# Target in-plane stress of Si3GeSeN4O (P1) and the corresponding biaxial strain in the (100) plane

This memo sets out a search for the biaxial strain in the (100) plane giving Si3GeSeN4O (P1) an in-plane stress of 2.68 GPa within 0.50 GPa, using r2SCAN calculations in the unnamed plane-wave code. Runs are limited to -1.5, -0.75, +0.75 and +1.5 %, and no intermediate settings are available.

The initial run was made at +1.5 % and gave 5.02 GPa. The result stands too high, and more stretching needs more tensile stress. On that basis -0.75 % is chosen next and gives -2.79 GPa. A straight line through the last two runs reaches the target at about +0.83 %. The nearest available setting is +0.75 %, which gives 2.53 GPa. That is close enough to the target, and the search stops at this point.